### Search over biaxial strain in the (10-10) plane for a target density in SrCd2Sb2 (P-3m1)

The target is a density of 5.80 g/cm³ for SrCd2Sb2 (P-3m1), with a tolerance of 0.01 g/cm³. We vary the biaxial strain in the (10-10) plane and compute each setting with PET-OMat-S in UPET 0.3.1. Runs are possible only at 0, +0.75, +1.5 and +2.25 %, and the search therefore stays within this set.

At +2.25 %, the first calculation yields 5.69 g/cm³.

So far the value is too low. We know that stretching a crystal usually lowers its density. The next run therefore uses +0.75 % and returns 5.80 g/cm³. With this result inside the tolerance around the target of 5.80 g/cm³, the search concludes after two runs.